At which shear strain between [001] and [110] does the band gap of AlP (zinc blende) reach 2.28 eV, within 0.01 eV? We answer this with a series of G0W0@PBE calculations in VASP 6.6.1. All structures had previously been relaxed with PBEsol, a different method from the one used for the properties. Because the runs could be performed only at 0, +0.75, +1.5 and +2.25 %, the search for the wanted value is restricted to these settings.

The first run, at 0 %, gives 2.31 eV. With the first run at a limit of the range and its value too high, the search could move in one direction only. It turned next to +1.5 %, and the result was 2.24 eV. From the last two runs, a linear estimate puts the target at roughly +0.64 %. At +0.75 %, the closest setting available, the result is 2.28 eV. The result falls within the tolerance, which ends the search after three runs.